Here we look for a crystal among 9 crystals of space group P3m1 with a maximum zone-centre phonon frequency without LO shift of 663.02 cm⁻¹, within 20.00 cm⁻¹, calculating the maximum zone-centre phonon frequency without LO shift with PET-MAD-S 1.6 in UPET 0.3.1 candidate by candidate.

Here are the candidates together with their volume per atom, as found in earlier calculations.

```
candidate,volume per atom (Å³)
Nb5MoB3C3,11.648
Mg2Pb2TeSe3,34.070
Al2GaP3,20.426
Al2InBAs4,21.938
CdPbTeSe,37.680
Zn3Hg3Te4Se2,29.880
Ga5SbAs2N4,15.420
Ti2TaCu3,14.729
Hg4Pb2Te3S3,33.967
```

In earlier results for crystals of space group P3m1, the ones with a larger volume per atom mostly had a lower maximum zone-centre phonon frequency without LO shift. This serves as a guide for the search. The first candidate is Ti2TaCu3, and its maximum zone-centre phonon frequency without LO shift comes out as 254.39 cm⁻¹. That is too low, so the next candidate has a smaller volume per atom: Nb5MoB3C3, with 11.648 Å³. It gives 652.38 cm⁻¹. This crystal is within the tolerance, and the search is complete.